**Band gap among crystals of 5 elements**

For 13 crystals of 5 elements, the band gap is not yet known. The crystal that reaches 3.8 eV, within 0.2 eV, is located by calculating the candidates successively with r2SCAN in VASP. Before these calculations, the structures were relaxed with a different method, PBEsol.

Each candidate is listed below with its mean atomic mass, a quantity already known:

| candidate | structure | mean atomic mass (u) |
|---|---|---|
| KCaNbSnO6 | F-43m | 38.7 |
| BaSr2Zr2Nb2O12 | R3m | 45.9 |
| In12Bi2SbAs3P6 | P1 | 97.0 |
| Au2SeC2SN2 | Pm | 69.6 |
| Mg6ScAl2GaO12 | Pm | 23.0 |
| BaNaHfBiO6 | F-43m | 64.4 |
| Rb2Se2SN2O3 | Pm | 43.7 |
| CsLiTaNbO6 | R3m | 51.0 |
| Mg2ZnHgSe2S2 | Amm2 | 67.1 |
| BaSrNiBiO6 | F-43m | 58.9 |
| ZrHfSi2Ge4O16 | C2/m | 36.3 |
| CsSnIBrCl | Pmmm | 98.8 |
| CdSn2Pb3TeSe5 | Cmmm | 124.5 |

For crystals of 5 elements, previous results indicate that the band gap is mostly smaller where the mean atomic mass is higher. The choice of the next candidate is based on this trend.

The first candidate is CsLiTaNbO6, for which the band gap comes out as 3.2 eV.

This is too low, so a crystal with a lower mean atomic mass is taken next: ZrHfSi2Ge4O16, whose mean atomic mass is 36.3 u. It gives 2.4 eV.

Against the expected tendency, ZrHfSi2Ge4O16 lies further from the target. Evidently the mean atomic mass does not determine the result alone. The search proceeds. Being too low, this result points to a crystal with a lower mean atomic mass. The choice falls on Mg6ScAl2GaO12 (23.0 u), which yields 3.9 eV.

Since this result is within the tolerance, the crystal in question is the one looked for.